The task: find, among 12 crystals that contain magnesium, a crystal whose bulk modulus is 129.1 GPa within 4.0 GPa. We run PET-OMAD-S in UPET, one candidate at a time. Earlier calculations provide the mean nearest-neighbour distance for every candidate, listed in the following table.

| candidate | structure | mean nearest-neighbour distance (Å) |
|---|---|---|
| CaMgGe | half-Heusler | 2.9087 |
| MgSnPb4Se6 | P2/m | 2.9296 |
| Mg2ZrTiS6 | R3 | 2.4507 |
| Mg2ZnGe3S6 | P2/m | 2.6043 |
| MgZnTe2 | P3m1 | 2.6727 |
| Mg4IBr7 | Cm | 2.6465 |
| Cs2Mg5Sn3 | I4/mmm | 3.1262 |
| MgZnHgTe3 | P3m1 | 2.7200 |
| Mg2Zn2Te3S | Cm | 2.5302 |
| MgZnO2 | Cm | 1.9689 |
| MgTiB4 | Pmmm | 1.9676 |
| MgZnTe2 | R3m | 2.6709 |

Among crystals that contain magnesium, a larger mean nearest-neighbour distance has mostly gone with a lower bulk modulus in earlier results. That guides which candidate we try. The first calculation, for MgTiB4, gives a bulk modulus of 175.4 GPa. Too high. We move to a larger mean nearest-neighbour distance and take Mg2Zn2Te3S, with 2.5302 Å, which gives 45.1 GPa. That is too low, so the next pick has a smaller mean nearest-neighbour distance: MgZnO2, at 1.9689 Å. It gives 128.6 GPa. The search stops with this crystal, since it is the one we were looking for.